Problem: find one of 9 crystals that contain tantalum with a formation energy of 0.48 eV/atom, allowing 0.04 eV/atom. Calculations use PBE in the unnamed plane-wave code, one candidate at a time. For each candidate, the volume per atom from earlier calculations is:

\begin{tabular}{lr}
\hline
candidate & volume per atom (Å³) \\
\hline
Ta2Nb3C5 (R-3m) & 11.3 \\
TaSi5C6 (Pm) & 11.2 \\
LiErTa (P6\_3/mmc) & 21.0 \\
Ta6C2N (P312) & 13.8 \\
ZrTa2NbN4 (P3m1) & 13.6 \\
Ta2V2CN3 (Fmm2) & 10.0 \\
Ta3Mn3Sb2 (Pmm2) & 16.7 \\
TiTaAl4 (Amm2) & 16.1 \\
TaWCN (Pmm2) & 10.8 \\
\hline
\end{tabular}

The choice is guided by a trend seen in earlier results for crystals that contain tantalum: a larger volume per atom mostly comes with a higher formation energy.

We begin with Ta6C2N and obtain -0.72 eV/atom. The result falls short of the target. We therefore choose LiErTa, whose volume per atom is larger (21.0 Å³), and obtain 0.46 eV/atom. This crystal is the one sought, and the search ends.